**Finding the biaxial strain in the (110) plane at which SiC (zinc blende) reaches a target mean nearest-neighbour distance**

The aim is the biaxial strain in the (110) plane at which SiC (zinc blende) has a mean nearest-neighbour distance of 1.903 Å, to within 0.001 Å. Calculations use PET-OMat-S in UPET. Only the settings 0, +1.5, +3 and +4.5 % are available for calculation, and no values in between can be run.

The first run, at 0 %, gives 1.895 Å. It is known that stretching a crystal usually moves its atoms apart. Because the current value is too low, the next run used +3 % and obtained 1.912 Å. A straight line through the last two runs reaches the target at about +1.4 %. The nearest available setting, +1.5 %, gives 1.903 Å. That result is within the tolerance, and the search stops after three runs.